The aim of this part was to find the strain along [110] under uniaxial stress at which the mean nearest-neighbour distance of ScAlN2 (P4/mmm) reached 2.136 Å, within 0.001 Å. To answer this, calculations were run with PET-MAD-S 1.6 in UPET 0.3.1. Calculations could be done only for the settings 0, +1.2, +2.4 and +3.6 %, and no values between or beyond these were available.

The first run, at 0 %, gave 2.147 Å. The value from the first run was too high, and that run had been made at one end of the range of settings. This left only settings on one side, and of these +2.4 % was run next, giving 2.136 Å. Since this lay within the tolerance, no further runs were needed, and two runs had been made in total.